For HfWN2 (P-6m2), we want the biaxial strain in the (0001) plane that gives an in-plane stress of 6.0 GPa within 1.0 GPa. Calculations with PBE in GPAW settle this. Runs are possible only at the following settings: -2.4, -1.2, +1.2 and +2.4 %.

We start at +2.4 % and obtain 12.1 GPa. Our value is too high. It is known that more stretching needs more tensile stress. Following that, we try −1.2 % and obtain −7.4 GPa. From the last two runs, a linear estimate places the target at about +1.3 %. At +1.2 %, the nearest available setting, we obtain 6.4 GPa. This result is close enough to 6.0 GPa, so we stop here.